**Search over strain along [010] under uniaxial stress for a set volume per atom of In4Cu4Se7S (Imm2)**

Question: at which strain along [010] under uniaxial stress does the volume per atom of In4Cu4Se7S (Imm2) reach 23.486 Å³, within 0.020 Å³? Calculations with SG4 in VASP are used to find out. The available settings are -3.6, -2.4, -1.2 and 0 %, and no others can be run.

Starting at 0 %, the calculation gives 23.622 Å³. Current value too high. As stretching a crystal usually gives it more volume, -1.2 % is the setting to try now. It gives 23.530 Å³.

Right direction, too short a step. The next run at -2.4 % gives 23.432 Å³. Neither -2.4 % nor -1.2 % comes within the tolerance, though 23.486 Å³ lies between their results and no setting lies between them. Nearest: -1.2 %, with 23.530 Å³. Drawing a straight line between the results gives about -1.7 %.